A search over crystals of space group C222_1 for a target minimum direct gap

Take 11 crystals of space group C222_1. We look for a minimum direct gap of 2.2 eV, with a tolerance of 0.1 eV. We calculate one crystal after another with PBE in CP2K.

One thing is known in advance: the mean atomic mass. This table gives it for each candidate.

```
candidate  mean atomic mass (u)
Li2CdSiO4                  27.3
AlGaBAs3                   55.4
TiSiO4                     23.3
BaTiO3                     46.6
CO2                        14.7
SnSiO4                     35.1
HfSiO4                     45.1
SiPbO4                     49.9
SnO2                       50.2
GeO2                       34.9
GaIn2P3                    65.4
```

For crystals of space group C222_1, a higher mean atomic mass mostly goes with a smaller minimum direct gap. That is what earlier results show. So it guides which candidate we pick.

1. We calculate GeO2 first and get 3.2 eV.
2. Above target. We go to HfSiO4, with its higher mean atomic mass of 45.1 u, and get 4.7 eV.
3. That is a step back. HfSiO4 moved away from the target, against the trend. So the mean atomic mass alone does not decide it. To lower the result, the search moves to a higher mean atomic mass: GaIn2P3, with 65.4 u, gives 0.7 eV.
4. The last two results define a straight line. That line reaches the target near a mean atomic mass of 57.8 u. So we take AlGaBAs3, at 55.4 u, and get 1.1 eV.
5. Too low. We move to BaTiO3, whose mean atomic mass is lower at 46.6 u. That gives 2.2 eV.

That is close enough to the target. This crystal is the one, and it took five runs to find.